The question is which of 15 crystals of three elements has a band gap of 4.4 eV within 0.1 eV. To answer it, we calculate the band gap with r2SCAN in GPAW 26.7.0, taking the candidates one by one. The crystal structures used here had been relaxed beforehand with PBEsol. We already know the mean atomic mass of all the candidates, and it is given in the following table.

| candidate | structure | mean atomic mass (u) |
|---|---|---|
| MnZnS2 | R3m | 46.1 |
| AlIn3N4 | P-43m | 53.4 |
| CsPbI3 | P4/mbm | 144.2 |
| BaTiO3 | cubic perovskite | 46.6 |
| YAlO3 | P3m1 | 32.8 |
| Mo2Si3Ge | Amm2 | 58.1 |
| NaLiO | Pnma | 15.3 |
| CaPd2Ge2 | I4/mmm | 79.6 |
| TaNbP2 | Pmm2 | 84.0 |
| CdPbTe2 | Pmn2_1 | 143.7 |
| GeSiC2 | P3m1 | 31.2 |
| LiZn2Ni | Heusler | 49.1 |
| Cd4SeS3 | P3m1 | 78.1 |
| Al2NiRu | Heusler | 53.4 |
| Ga5SbAs6 | P31m | 76.7 |

Our choice is guided by earlier results for crystals of three elements, in which a higher mean atomic mass mostly went along with a smaller band gap.

1. The first candidate is AlIn3N4, and the calculation gives a band gap of 0.9 eV.
2. Since the value is too low, the search turns to a lower mean atomic mass, choosing GeSiC2 (31.2 u). It gives 2.1 eV.
3. To raise the result, a candidate with a lower mean atomic mass is selected: NaLiO (15.3 u), giving 4.4 eV.

The result lies close enough to the target of 4.4 eV, and this crystal is therefore the one sought.